## The formation energy of crystals of space group P-3m1: selection of a crystal with the wanted value

The formation energy is calculated with PBE in SIESTA for one candidate at a time, until one of 14 crystals of space group P-3m1 gives -1.346 eV/atom within 0.070 eV/atom.

Each candidate is listed below together with its known mean atomic mass.

| candidate | mean atomic mass (u) |
|---|---|
| YIn2N3 | 60 |
| Ta2Mo | 153 |
| TiTa | 114 |
| K3LiCr2O8 | 25 |
| Mg6Te5Se | 72 |
| GaInFe2O6 | 39 |
| Ta5VC6 | 86 |
| LiTiS2 | 30 |
| Cu2GePbO4 | 59 |
| VWN2 | 66 |
| Sc2AlN3 | 26 |
| MnNiSb2 | 89 |
| AlAg | 67 |
| PdPt2 | 166 |

The choice is guided by a trend seen in earlier results for crystals of space group P-3m1: the mean atomic mass and the formation energy mostly rise together. For Ta2Mo, the first candidate, the formation energy comes out as -0.096 eV/atom. This is too high, so a crystal with a lower mean atomic mass is taken next: Ta5VC6, with 86 u. It gives -0.642 eV/atom. Too high. A lower mean atomic mass is chosen next, that of GaInFe2O6 (39 u), which yields -1.386 eV/atom. The crystal sought is thus identified after three runs.